The question is which biaxial strain in the (0001) plane brings the elastic constant C13 of CaCN2 (R-3m) to 53 GPa within 1 GPa. I calculate this with PBEsol in Quantum ESPRESSO. Runs were possible only at -0.8, 0, +0.8 and +1.6 %, so the answer is limited to these settings.

Starting at +1.6 %, I get 51 GPa. The first run uses the setting at one end of the range and gives a value that is too low. Only settings on one side remain, so +0.8 % comes next. It gives 54 GPa. It meets the target of 53 GPa within the tolerance, so I made no further runs.